Which of these 14 point defects in crystals that contain selenium has a change in volume per atom of 4.361 %, within 0.300 %? We calculate the change in volume per atom with PBE+D3(BJ) in VASP 6.6.1, one candidate at a time.

Earlier calculations provide the distance to the site's neighbours for all candidates, listed here.

| candidate | crystal structure | defect | mean distance to neighbours (Å) |
|---|---|---|---|
| MoSe2 | P6_3/mmc | I-doped, cell of 24 atoms | 2.753 |
| GaIn3Se3S | P3m1 | Sb-doped, cell of 32 atoms | 2.829 |
| Ga2In2Se3S | P3m1 | 25% Cd | 2.614 |
| Sn4Se3S5 | P3m1 | Al-doped, cell of 36 atoms | 2.467 |
| InSe | P-6m2 | 25% As | 2.630 |
| Mo4SeS7 | Pm | Re-doped, cell of 24 atoms | 2.392 |
| Sn3Se4S2 | Cm | I-doped, cell of 27 atoms | 3.057 |
| W2TeSe3 | P3m1 | 16.7% As | 2.557 |
| Ga2TeSe | R3m | P-doped, −0.5% biaxial strain in the (0001) plane, cell of 28 atoms | 2.371 |
| TaWSe2S2 | P3m1 | 12.5% P | 2.439 |
| NbSe2 | CdI2 type | 25% Bi | 2.810 |
| W4Te3Se5 | P3m1 | 20% P | 2.396 |
| GaIn3TeSe3 | P3m1 | 16.7% As | 2.604 |
| WMoSe4 | P-6m2 | Nb-doped, cell of 24 atoms | 2.560 |

Earlier results for point defects in crystals that contain selenium show that those with a larger distance to the site's neighbours mostly have a larger change in volume per atom. We use this to guide the choice.

1. Our first calculation is for I-doped MoSe2, with a result of 1.390 %.
2. We fell short, so next comes Sb-doped GaIn3Se3S, whose distance to the site's neighbours of 2.829 Å is larger. Its result is 0.858 %.
3. Here the rule of thumb fails: Sb-doped GaIn3Se3S takes us further from the target. The distance to the site's neighbours alone does not decide the result, but we continue. Since we are below the target, we move to a larger distance to the site's neighbours. The candidate is I-doped Sn3Se4S2 (3.057 Å), and it gives 4.447 %.

That is within the tolerance, so this crystal is the one we wanted.